Goal: find the strain along [0001] under uniaxial stress at which MnSnSe3 (R3) has a maximum atomic spin moment of 4.10 μB, within 0.01 μB. We use WC calculations in SIESTA 5.4.2. Before these calculations, all structures had been relaxed with PBE. The data set covers -2, -1, 0, +1 and +2 % and no other settings.

First run: at 0 %, 4.06 μB. The result is below the target. A second run at +1 % shows the direction. It gives 4.09 μB. The target is met within the tolerance. The search ends after two runs.